The target here is an in-plane stress of 2.4 GPa for Si2GeSn (P3m1), accepted within 0.5 GPa. Runs at different values of the biaxial strain in the (0001) plane are calculated with PBE in VASP until one meets it. Only the settings -3, -1.5, +1.5 and +3 % can be computed.

The first run, at -1.5 %, gives -2.3 GPa. A result that is too low can be corrected with a known relation, namely that more stretching needs more tensile stress. Following it, the search continues at +1.5 %, which gives 2.2 GPa. This result is within the tolerance, so the search ends here.